# Adjusting strain along [100] under uniaxial stress to reach a target density in TiTaSi4 (F222)

This entry records a search for the strain along [100] under uniaxial stress at which TiTaSi4 (F222) has a density of 6.57 g/cm³, to within 0.01 g/cm³. All runs use MACE-MPA-0 in MACE. It should be recorded that runs were possible at -2.4, -1.6, -0.8 and 0 % and at no other settings.

At −0.8 %, the result was 6.61 g/cm³. The present result is too high, and because stretching a crystal usually lowers its density, the appropriate side of the range is clear. The next run, at 0 %, returned 6.57 g/cm³. This result falls within the accepted tolerance around the target of 6.57 g/cm³. No further setting was tested.